The biaxial strain in the (11-20) plane at which the density of GeSn3C2 (P6_3mc) reaches 6.562 g/cm³, within 0.010 g/cm³, is sought. It is determined by calculations with PET-OMAD-S in UPET. No settings other than -1.5, 0, +1.5 and +3 % are available for runs.

At +1.5 %, a value of 6.359 g/cm³ is obtained.

The current value being too low, the next setting is taken on the side indicated by the fact that stretching a crystal usually lowers its density. At -1.5 %, 6.561 g/cm³ is found.

Agreement with the target within the tolerance is reached, and the search is closed, two runs having been made.